Biaxial strain in the (001) plane as a means of setting the volume per atom of ScNbO4 (P2/c)

We seek the biaxial strain in the (001) plane at which the volume per atom of ScNbO4 (P2/c) equals 12.02 Å³ to within 0.02 Å³. The calculations use r2SCAN as implemented in the unnamed plane-wave code. Runs are limited to 0, +1, +2 and +3 %, and no intermediate settings are available.

Starting at 0 %, we obtain 11.64 Å³.

So far the value is too low. It is known that stretching a crystal usually gives it more volume. The search therefore moves to +1 %, which gives 11.77 Å³.

Drawing a straight line through the two most recent points gives about +2.9 % for the target. The closest setting we can use is +3 %, and it yields 12.03 Å³.

This lies within the tolerance, and the search is complete after three runs in total.

The runs described above are listed in the table below in the order in which they were carried out.

\begin{tabular}{lr}
\hline
strain (\%) & volume per atom (Å³) \\
\hline
0 & 11.64 \\
1 & 11.77 \\
3 & 12.03 \\
\hline
\end{tabular}